Here the target is a density of 10.287 g/cm³ for NiCuRu (Fmm2), within 0.030 g/cm³, and the quantity we vary is the pressure. Calculations are done with PBE in the unnamed plane-wave code. Keep in mind that calculations are available only at 0, 5, 10 and 15 GPa, so the answer has to be one of these settings.

A first run at 15 GPa gives 10.485 g/cm³. So far the result is too high. Recall that pressure raises the density. Following that, we try 5 GPa next and obtain 10.064 g/cm³. From the last two runs, a linear estimate gives roughly 10.3 GPa. The closest available choice is 10 GPa, where we find 10.282 g/cm³. That is close enough to the target of 10.287 g/cm³, and the search ends after three runs.